We look for a crystal with an effective hole mass of 0.38 mₑ, allowing 0.04 mₑ. There are 13 candidates, all crystals that contain aluminium. The calculations use PBE in the unnamed code, one candidate at a time. The table below gives the band gap for each candidate. The values come from earlier calculations.

| candidate | structure | band gap (eV) |
|---|---|---|
| MgAlInO4 | R3m | 2.48 |
| Al2CuAgSe4 | Pc | 0.82 |
| Al3GaIn2P6 | Cm | 1.48 |
| YSc2Al3N6 | Cm | 1.03 |
| Zn2CrAl3S8 | R-3m | 1.40 |
| ZnAlGaSe4 | I-4 | 1.84 |
| Al6As3P2N | P31m | 0.72 |
| Al4SbAs2P | Amm2 | 0.71 |
| YSc3AlGaN6 | C2 | 1.02 |
| AlGaCu2S4 | I-4 | 1.09 |
| Al2In2AsP3 | Cm | 0.99 |
| La2LuAl3O9 | P-3m1 | 3.35 |
| Al3GaIn4S12 | R3 | 0.95 |

For crystals that contain aluminium, those with a larger band gap mostly have a larger effective hole mass. This guides the choice. First candidate: AlGaCu2S4. Result: 0.53 mₑ. This is too high, so we need a smaller band gap. Al3GaIn4S12 has 0.95 eV. Its result is 0.70 mₑ. This is further from the target, not closer. So the band gap is not the only factor. We go on with the search after Al3GaIn4S12. To bring the value down, we try Al4SbAs2P, with a band gap of 0.71 eV, which is smaller. It returns 0.23 mₑ. From the last two results, a straight line points to a band gap near 0.79 eV. Al2CuAgSe4 is nearest among the rest, at 0.82 eV. It gives 0.40 mₑ. This is the crystal we were looking for.